Here the question is at what pressure the lattice parameter c of Ga3InAs2N2 (Pm) comes to 6.4869 Å within 0.0100 Å, and it is answered by PBE calculations run in CP2K 2026.2. Only the settings 0, 4, 8 and 12 GPa were accessible in the calculations.

Starting at 4 GPa, the calculation yields 6.3923 Å. It is known that pressure usually shortens the lattice parameters. With the current value too low, 0 GPa is chosen next and yields 6.4920 Å. The result meets the target of 6.4869 Å within the tolerance, which ends the search. To obtain 6.4869 Å exactly, interpolation between the runs suggests a setting of about 0.20 GPa.